Among 11 crystals of space group P3m1, we look for one with a Debye temperature of 159 K, to within 10 K. Each candidate is calculated in turn, with PET-OMAD-S in UPET 0.3.1. Here is the volume per atom for each candidate, taken from earlier calculations.

| candidate | volume per atom (Å³) |
|---|---|
| YScGaN3 | 11.6 |
| ZnCdTe2 | 31.1 |
| Ga5InAs5N | 21.6 |
| Cd2HgTe2Se | 32.3 |
| Sc3GaIn4N8 | 14.5 |
| AlBSbP | 19.2 |
| Al2GaIn3Sb6 | 31.7 |
| ZnCdSe2 | 25.2 |
| HgSnAsN | 22.1 |
| AlGaIn4As6 | 26.4 |
| Mg2Hg2SeS3 | 24.8 |

The choice is guided by earlier results for crystals of space group P3m1, in which those with a larger volume per atom mostly have a lower Debye temperature.

The first candidate is AlBSbP, and its Debye temperature comes out as 426 K. Since the result is above the target, we pick Cd2HgTe2Se, with a larger volume per atom of 32.3 Å³. Result: 154 K. This crystal meets the target, and we stop after two runs.